The goal is a volume per atom of 17.75 Å³ for HfNiSn (half-Heusler), give or take 0.07 Å³. The question is what pressure gets there. We use r2SCAN calculations in VASP to find out. Runs were possible at a fixed set of settings only. These were 0, 4, 8 and 12 GPa.

At 12 GPa, the calculation gives 17.33 Å³. It is known that pressure lowers the volume per atom. With the value too low, the search turns to 4 GPa. The result there is 18.15 Å³. Draw a straight line through the last two points. It reaches the target near 7.9 GPa. At 8 GPa, the nearest option, the result is 17.71 Å³. That meets the target of 17.75 Å³, so the search is over.

The following table gathers the runs described above, in the order they were done.

| pressure (GPa) | volume per atom (Å³) |
|---|---|
| 12 | 17.33 |
| 4 | 18.15 |
| 8 | 17.71 |